The density of states near the Fermi level of crystals that contain nickel and the choice of a candidate

One at a time, candidates from 9 crystals that contain nickel are calculated with PBEsol in VASP until one shows a density of states near the Fermi level of 0.559 states/eV per atom, within 0.030 states/eV per atom.

Previous calculations provide the volume per atom for all candidates.

| candidate | volume per atom (Å³) |
|---|---|
| Co2NiGe (Heusler) | 10.9 |
| FeNiSbBr (P3m1) | 17.4 |
| Fe2Ni3Pt3 (Pmmm) | 12.6 |
| Co2NiCu (P4/mmm) | 10.6 |
| CoNiSn (P3m1) | 13.3 |
| YNi2Si2 (I4/mmm) | 14.6 |
| TiAlNi2 (Heusler) | 12.4 |
| CoNiCu4 (R-3m) | 13.2 |
| CdNiTe2 (R-3m) | 22.2 |

The choice of candidates rests on earlier results for crystals that contain nickel: in these, a larger volume per atom usually comes with a lower density of states near the Fermi level.

For Co2NiGe, the first candidate, the calculated density of states near the Fermi level is 1.303 states/eV per atom. The result is too high. The next candidate therefore has a larger volume per atom: CdNiTe2, at 22.2 Å³, which gives 0.544 states/eV per atom. The value matches 0.559 states/eV per atom within the tolerance, so this is the crystal sought.